### AlInCu2O4 (P2/m): pressure required for a given mean nearest-neighbour distance

We look for the pressure at which AlInCu2O4 (P2/m) has a mean nearest-neighbour distance of 1.8788 Å, within 0.0007 Å. The runs use PBEsol in VASP. Only the following settings are available for calculation: 0, 1.5, 3 and 4.5 GPa.

First run: 0 GPa, result 1.8836 Å. The last result is too high, and pressure usually brings the atoms closer together. Accordingly, 3 GPa is tried next. It yields 1.8746 Å. From the last two runs, a straight line puts the target near 1.6 GPa. Taking the closest setting, 1.5 GPa, gives 1.8790 Å. The result lies within the tolerance, and the search stops here, after three runs.